# Locating the biaxial strain in the (010) plane that yields a desired density for GeSn3O8 (C2/m)

For GeSn3O8 (C2/m), we vary the biaxial strain in the (010) plane until the density matches 6.222 g/cm³ to within 0.020 g/cm³, calculated with PET-OMat-S in UPET. Only the settings 0, +1.5, +3 and +4.5 % are admissible for the calculations.

We start at +1.5 % and obtain 6.357 g/cm³. The value obtained so far is too high. It is known that stretching a crystal usually lowers its density, so the search moves to +3 % and obtains 6.223 g/cm³. No further adjustment is required, as this result meets the tolerance.